For Si3GeO8 (Immm), the biaxial strain in the (001) plane yielding a density of 4.89 g/cm³ to within 0.01 g/cm³ is sought. PET-MAD-S 1.6 calculations with UPET are used for this purpose. Calculations were restricted to -1.5, -0.75, 0, +0.75 and +1.5 %.

A value of 4.76 g/cm³ results from the initial calculation at +0.75 %.

0 % was tried next, because the value so far was too low and stretching a crystal usually lowers its density. It gave 4.83 g/cm³.

A linear estimate from the last two runs places the target near -0.64 %, so the closest available setting, -0.75 %, is used next and yields 4.89 g/cm³.

The target of 4.89 g/cm³ is thus met within the tolerance, and no further runs were required.